### Locating a target minimum direct gap among crystals that contain oxygen

The search covers 13 crystals that contain oxygen, with a minimum direct gap of 3.4 eV, within 0.2 eV, as the aim. One candidate at a time is calculated with HSE06@PBE in GPAW 26.7.0. The geometries come from an earlier relaxation with PBE+D3(BJ). Already known for each candidate is the mean atomic mass, listed as follows.

| candidate | structure | mean atomic mass (u) |
|---|---|---|
| LiSe2ClO2 | Imm2 | 38.72 |
| CdPbO2 | P2_1/m | 87.90 |
| LiH3CO3 | Pna2_1 | 8.75 |
| LaBiS2O | P4/nmm | 85.60 |
| NaNbSb2O6 | P4mm | 45.54 |
| AlHO2 | Pnma | 15.00 |
| SnPb3O4 | Pm | 100.54 |
| Al2SbPO8 | P222 | 27.89 |
| KBH8O7 | P-1 | 10.00 |
| InH3O3 | P2_1/c | 23.69 |
| PtO2 | P6_3mc | 75.69 |
| KYTaInO6 | P4mm | 51.98 |
| Bi4BrCl3O4 | Amm2 | 90.51 |

Among crystals that contain oxygen, a higher mean atomic mass has mostly come with a smaller minimum direct gap in earlier results, which guides the selection.

The search starts with CdPbO2, which gives 1.7 eV.

Since the result is too low, KYTaInO6 is taken next, with its lower mean atomic mass of 51.98 u. It gives 4.5 eV.

A straight line through the last two results puts the target at a mean atomic mass of about 66.09 u. Of the crystals left, PtO2 comes nearest, at 75.69 u, and gives 3.4 eV.

This crystal is therefore the one sought, found after three runs.